Screening of crystals of space group P4/mmm for a set minimum direct gap

This search looks among 8 crystals of space group P4/mmm for a minimum direct gap of 1.38 eV, within 0.08 eV, calculating one candidate at a time with r2SCAN+rVV10 in the unnamed plane-wave code.

Each candidate's formation energy, known from earlier calculations, is given in the following table.

| candidate | formation energy (eV/atom) |
|---|---|
| K2PdCl4 | −1.66 |
| Ca2TaInO6 | −2.81 |
| Mg2ZnCdO4 | −2.11 |
| CaZr2PbO6 | −3.08 |
| K2SnPbI6 | −1.18 |
| Ba2InSbO6 | −2.43 |
| HfSnPb2O6 | −2.21 |
| Ca3ZnO4 | −2.80 |

In earlier results for crystals of space group P4/mmm, crystals with a higher formation energy mostly show a smaller minimum direct gap, and the candidates are chosen accordingly. First, CaZr2PbO6 is calculated, giving 3.37 eV. Too high. Next comes K2PdCl4, whose formation energy is higher at −1.66 eV/atom, and it gives 1.74 eV. The last two results, joined by a straight line, suggest a formation energy near −1.35 eV/atom. Next is K2SnPbI6 (−1.18 eV/atom), the closest remaining, with 0.77 eV. After three runs, no crystal matching the target of 1.38 eV was found. The results and the search rule place the required formation energy between −1.66 eV/atom and −1.18 eV/atom. No remaining candidate lies in this interval. Closest so far: K2PdCl4, with 1.74 eV.